11 films with (11-20) faces are candidates. Goal: ionisation energy 4.588 eV within 0.060 eV. The ionisation energy of each is computed in turn with PBE+D3 in CP2K 2026.2. Structures: relaxed with PBEsol prior to these calculations.

For each candidate, the band gap is already available from earlier calculations. Values are listed below.

\begin{tabular}{lrrr}
\hline
candidate & crystal structure & film & band gap (eV) \\
\hline
SiGe2Sn(11-20) & R3m & 6.2 Å, H-capped & 1.316 \\
Ga2In3As2P3(11-20) & R3m & 4.1 Å & 1.725 \\
AlInCu2O4(11-20) & P-3m1 & 7.7 Å & 0.219 \\
Zn3Cd2Te2S3(11-20) & R3m & 6.1 Å & 1.910 \\
Si3GeSn2(11-20) & P3m1 & 4.1 Å, H-capped & 2.031 \\
SiGe3Sn2(11-20) & P3m1 & 8.4 Å, H-capped & 0.965 \\
Mg2Zn2Se3O(11-20) & – & 8 Å, O at the surface & 1.673 \\
GaAs(11-20) & wurtzite & 12.0 Å & 1.162 \\
Ga3Sb2As(11-20) & P3m1 & 8.5 Å & 0.693 \\
LaAlO3(11-20) & R-3c & 10.7 Å & 3.642 \\
Mg2Zn2TeSe3(11-20) & – & 8 Å, Te at the surface & 2.207 \\
\hline
\end{tabular}

Among films with (11-20) faces, a larger band gap mostly goes with a higher ionisation energy, according to earlier results. The search uses this. The first candidate is Mg2Zn2TeSe3(11-20), with an ionisation energy of 5.806 eV. Above target. AlInCu2O4(11-20), whose band gap is smaller at 0.219 eV, gives 4.404 eV. Linear estimate: target at band gap ≈ 0.480 eV. The closest remaining candidate, Ga3Sb2As(11-20) at 0.693 eV, gives 4.607 eV. With a target of 4.588 eV, this crystal meets the criterion, and no further crystals are needed.